For Si4SnC5 (P3m1), the goal is a minimum direct gap of 3.04 eV, with a tolerance of 0.02 eV. The setting to vary is the biaxial strain in the (0001) plane, and each run is an HSE06 calculation in VASP. The atomic positions and cell shapes were taken from PBE relaxations done beforehand. The available runs cover -3.6, -2.4, -1.2 and 0 % and nothing in between.

We start at 0 % and obtain 3.19 eV. The search began at one boundary of the settings, where the value proved too high. Moving to the only side left, it tries −2.4 % and finds 3.04 eV. With the target reached within the tolerance, no further runs are needed. In total the search took two runs.